Searching crystals that contain lithium for a chosen Grüneisen parameter

The task: find, among 8 crystals that contain lithium, a crystal whose Grüneisen parameter comes within 0.03 of 2.00. Quantum ESPRESSO 7.5 computes one candidate after the other with LDA.

From earlier calculations, the shear modulus of each candidate is known. The values are as follows.

```
candidate              shear modulus (GPa)
LiAlGe (half-Heusler)                   54
Li2S (antifluorite)                     36
LiCl (rock salt)                        28
LiAlSi (half-Heusler)                   56
LiI (rock salt)                         17
LiBr (rock salt)                        22
Li2Al2SiGe (P-4m2)                      55
Li2O (antifluorite)                     79
```

Earlier results for crystals that contain lithium show that those with a higher shear modulus mostly have a smaller Grüneisen parameter. This trend guides the choice of candidates. First up is Li2Al2SiGe, yielding 1.15. Since the value lies below the target, we choose LiI for its lower shear modulus, 17 GPa. Its result is 2.01. With that, the search finds its crystal and ends.